Calculations with PBEsol in VASP locate the pressure that brings the mean nearest-neighbour distance of Al2CdS4 (I-4) to 2.263 Å, within 0.002 Å. Values exist only at 0, 2, 4 and 6 GPa, with no intermediate settings.

Initially, at 0 GPa, the value is 2.299 Å. The value so far is too high. Since pressure usually brings the atoms closer together, the next run uses 4 GPa, which gives 2.273 Å. A straight line through the last two runs reaches the target at about 5.5 GPa, and the nearest available setting, 6 GPa, gives 2.262 Å. The target of 2.263 Å is thus met within the tolerance.

The table below gives every run in sequence.

```
pressure (GPa)  mean nearest-neighbour distance (Å)
0                                             2.299
4                                             2.273
6                                             2.262
```